Let us find the biaxial strain in the (001) plane at which Ba2HfRuO6 (P4/mmm) reaches a maximum atomic spin moment of 1.444 μB, to within 0.004 μB. We try settings one at a time, calculating each with GPAW 26.7.0 at the r2SCAN level. The available settings are limited to -1.6, -0.8, 0, +0.8 and +1.6 %.

As a starting point we take 0 %, which gives 1.589 μB. We are above the target and need a second point to find the direction. At -0.8 %, the result is 1.455 μB.

That step helped but fell short. Going on to -1.6 % gives 1.445 μB. We are within the tolerance now, and the search stops.

The runs described above are summarised below, from first to last.

| strain (%) | max. spin moment of an atom (μB) |
|---|---|
| 0 | 1.589 |
| -0.8 | 1.455 |
| -1.6 | 1.445 |